### Screening crystals of four elements for a target shear modulus

This search looks among 9 crystals of four elements for one with a shear modulus of 69 GPa, within 2 GPa. Candidates are calculated one by one with PET-OMAD-S in UPET.

Earlier calculations report the mean nearest-neighbour distance for all candidates. The values are collected in the following table.

| candidate | structure | mean nearest-neighbour distance (Å) |
|---|---|---|
| AlGaIn2N4 | P3m1 | 1.976 |
| LuScP2O8 | I-4m2 | 1.659 |
| Ga2In3Sb3As2 | R3m | 2.646 |
| Ta2Nb2Bi3As | C2 | 2.720 |
| In3Ag3Te5Se | Cm | 2.860 |
| Mg2HgTe2Se | I-4m2 | 2.698 |
| Li2ZrMoO6 | R3 | 1.934 |
| NaLi2Co3O6 | C2/m | 1.954 |
| Al3InSb3As | Pm | 2.594 |

For crystals of four elements, earlier results link the mean nearest-neighbour distance and the shear modulus. A larger mean nearest-neighbour distance mostly means a lower shear modulus. The choice of candidates follows this rule.

We start with NaLi2Co3O6, which gives 95 GPa. The result is above the target. The next choice is Al3InSb3As, with a larger mean nearest-neighbour distance of 2.594 Å. It gives 27 GPa. The result is below the target. The next choice is AlGaIn2N4, with a smaller mean nearest-neighbour distance of 1.976 Å. It gives 68 GPa. This is the crystal we were looking for. No more candidates are needed.